A wanted shear modulus among crystals of space group R3 that contain sulfur: work so far

I have 15 crystals of space group R3 that contain sulfur to choose from, and I want one with a shear modulus of 32 GPa within 1 GPa. I compute the shear modulus for one candidate at a time, with PET-OMat-S in UPET.

Here are the known values of the mean nearest-neighbour distance for the candidates, taken from earlier calculations.

\begin{tabular}{lr}
\hline
candidate & mean nearest-neighbour distance (Å) \\
\hline
Pd4Se7S & 2.45 \\
Y3Au3Se5S & 2.67 \\
Mg2NbAlS6 & 2.39 \\
AlGa2InS6 & 2.42 \\
Pd4Te3S5 & 2.48 \\
ScAl3Ga4S12 & 2.41 \\
Pd4Te7S & 2.69 \\
Ga3InS6 & 2.43 \\
MgTiBi2S6 & 2.52 \\
Ca2NbAlS6 & 2.46 \\
Al3GaS6 & 2.40 \\
Mg2ZrVS6 & 2.45 \\
Y3Au3SeS5 & 2.59 \\
NbCr2AlS6 & 2.39 \\
Fe4Te7S & 2.52 \\
\hline
\end{tabular}

I used a trend from earlier results for crystals of space group R3 that contain sulfur. Those with a larger mean nearest-neighbour distance mostly have a lower shear modulus.

The first candidate is Y3Au3SeS5, with a shear modulus of 12 GPa. The value is below the target. I therefore chose Ca2NbAlS6, with its smaller mean nearest-neighbour distance of 2.46 Å, and got 22 GPa. Since the result is too low, I moved to Al3GaS6, whose mean nearest-neighbour distance is smaller at 2.40 Å. The result is 44 GPa. Drawing a straight line through the two latest results suggests a mean nearest-neighbour distance of roughly 2.43 Å. The closest remaining crystal is Ga3InS6, at 2.43 Å, which yields 22 GPa. From a linear estimate over the last two runs, the mean nearest-neighbour distance should be about 2.42 Å. The closest remaining candidate is AlGa2InS6 at 2.42 Å, which gives 25 GPa. The value is too low. So the next pick is ScAl3Ga4S12, whose mean nearest-neighbour distance is smaller, at 2.41 Å. It gives 32 GPa. I therefore ended the search here, since this is the crystal I set out to find.